We seek the strain along [010] under uniaxial stress at which the mean nearest-neighbour distance of Ta3VO10 (Pm) equals 1.853 Å to within 0.001 Å. The calculations use PBE as implemented in VASP. Runs are limited to -3, -2, -1 and 0 %, and no intermediate settings are available.

A first calculation is made at 0 % and gives 1.857 Å.

Physically, stretching a crystal usually moves its atoms apart. As the value so far is too high, the next run was made with −1 %, which yields 1.853 Å.

The deviation from the target is now within the tolerance. In all, two runs were made.